**Picking from crystals of two elements a crystal with the right volume per atom**

I looked for one of 13 crystals of two elements with a volume per atom of 21.02 Å³ within 0.80 Å³, calculating the candidates one by one with PBE in VASP 6.6.1. The mean atomic mass of every candidate is already known and is listed below.

\begin{tabular}{lrr}
\hline
candidate & structure & mean atomic mass (u) \\
\hline
TaAl4 & I4mm & 57.78 \\
Hf4Te & Im-3m & 168.31 \\
Sb4P & I4/mmm & 103.60 \\
AlIn2 & I4/mcm & 85.54 \\
Nb3C5 & Cmcm & 42.35 \\
As2F3 & R-3m & 41.37 \\
InTe4 & Im-3m & 125.04 \\
BeBr3 & I4/mmm & 62.18 \\
AgW & Pmma & 145.86 \\
Sb3S5 & P4mm & 65.70 \\
BeF3 & R-3m & 16.50 \\
Cs3Ir & P6\_3/mmc & 147.74 \\
B3C & Im-3m & 11.11 \\
\hline
\end{tabular}

Past results for crystals of two elements show the mean atomic mass and volume per atom rising together for the most part, with a higher mean atomic mass generally meaning a larger volume per atom. That shaped the order of the search. I started with InTe4, which came out at 34.70 Å³. Being above the target, this pointed towards a lower mean atomic mass, so I took BeBr3 next, with a mean atomic mass of 62.18 u, and got 28.58 Å³. Since the result is above the target, I picked As2F3, whose mean atomic mass is lower, at 41.37 u. It came out at 13.63 Å³. A linear estimate based on the last two runs points to a mean atomic mass of about 51.66 u, so I took TaAl4, whose mean atomic mass of 57.78 u is the nearest remaining. It gave 22.54 Å³. Too high, so I moved to a crystal with a lower mean atomic mass, namely Nb3C5 (42.35 u), which gave 13.82 Å³. No luck, I'm sorry to say. The search is done, and whilst the results and the guiding rule suggest a mean atomic mass somewhere from 42.35 u to 57.78 u, there isn't an untried candidate within those bounds. Of everything tested, TaAl4 came nearest, at 22.54 Å³.